### Screening crystals that contain barium by minimum direct gap

Among 12 crystals that contain barium, we look for one with a minimum direct gap of 0.898 eV within 0.100 eV, calculating the minimum direct gap with WC in GPAW for one candidate at a time.

Previous calculations already determine the formation energy for every candidate, which the table summarises.

```
candidate         structure  formation energy (eV/atom)
BaZrAl2O6            P4/mmm                       −2.95
BaZrGa2O6            P4/mmm                       −2.26
Ba3CdO4                Amm2                       −2.11
BaTiO3                 P4mm                       −3.19
BaTiO3     cubic perovskite                       −3.19
BaSrF4               P4/mmm                       −3.88
BaTaNO2                P4mm                       −2.41
BaSnTe2                R-3m                       −0.97
BaSrZr2O6             Fm-3m                       −3.37
BaHgTe2                R-3m                       −0.77
BaTiO3                  R3m                       −3.19
BaSrTi2O6             Fm-3m                       −3.21
```

Earlier results establish a rule that holds for crystals that contain barium: as the formation energy rises, the minimum direct gap mostly falls. This rule steers the search. For the first candidate, BaTiO3 (P4mm), the calculation yields 2.179 eV. Since the result is too high, the next candidate has a higher formation energy. We choose BaTaNO2 (−2.41 eV/atom) and obtain 0.964 eV. This crystal meets the target of 0.898 eV, and the search stops.